Calculations with UPET 0.3.1 at the PET-OMat-S+D3(BJ) level were used to find the share of Se replaced by S for which the lattice parameter a of SrSe (rock salt) lies within 0.01 Å of 5.99 Å. I could run the calculations only at the following settings: 0, 25, 50, 75 and 100 %.

My first calculation was made at 75 % and gave 6.05 Å. The value was too high. Since one run alone does not indicate the direction, a second run followed at 50 %, giving 6.11 Å. The last two runs, joined by a straight line, point to about 100 %. I therefore calculated at 100 % and obtained 5.99 Å. Since this value lies within the tolerance, no further runs were needed, and the search took three runs in total.